This section determines the pressure at which OsO2 (rutile) attains a lattice parameter c of 3.181 Å, within 0.001 Å, using PBE calculations carried out in GPAW 26.7.0. Calculations are available at 0, 2.5, 5 and 7.5 GPa and at no other settings.

Starting at 0 GPa gives a value of 3.195 Å. It is known that pressure usually shortens the lattice parameters. Given a value that is too high, the search turns to 2.5 GPa, where the result is 3.190 Å. A linear estimate from the last two results puts the target near 7.0 GPa. The closest setting that can be used is 7.5 GPa, where the result is 3.182 Å. With this result inside the tolerance, the search stops here, having taken three runs.